**Screening crystals that contain tellurium by maximum zone-centre phonon frequency without LO shift**

I look for a maximum zone-centre phonon frequency without LO shift of 93.52 cm⁻¹, within 10.00 cm⁻¹, among 14 crystals that contain tellurium. The calculations are done with MACE-MPA-0 in MACE, one crystal at a time. For each candidate the mean nearest-neighbour distance is already available from earlier calculations. I list them here.

```
candidate   structure  mean nearest-neighbour distance (Å)
Mn2InCuTe4      I-42m                               2.6903
In2TeC            R3m                               2.3695
Zr6TiTe2        P-62m                               2.8636
Pb5TeSeS3         R3m                               3.0651
ErTlTeSe          R3m                               3.0641
GeTe4C             Cc                               2.3775
Zn5Te4S           R3m                               2.5857
Zn4PbTe4Se        R3m                               2.6752
MgZn2PbTe4      P-4m2                               2.7835
TaNbTe8          P422                               2.8945
In4TeSe2S          Cm                               2.8222
GeTeO4           Cmmm                               1.9741
ZnPb3Te2S2     P4/mmm                               3.0320
MgSnTe2        P4/mmm                               3.1028
```

Within crystals that contain tellurium, earlier results point to a trend: the mean nearest-neighbour distance and the maximum zone-centre phonon frequency without LO shift mostly move in opposite directions. I choose the next candidate with this in mind.

For Mn2InCuTe4, the first candidate, I find 173.48 cm⁻¹. The result is too high. The next candidate should have a larger mean nearest-neighbour distance, so I take Zr6TiTe2, with 2.8636 Å, and obtain 213.79 cm⁻¹. Contrary to what the rule of thumb suggests, Zr6TiTe2 is further from the target than before. The mean nearest-neighbour distance alone does not settle the matter, so I go on. Since the value lies above the target, I choose a crystal with a larger mean nearest-neighbour distance. This is MgSnTe2 (3.1028 Å), which gives 93.64 cm⁻¹. This is near enough to 93.52 cm⁻¹, and I take this crystal as the one sought.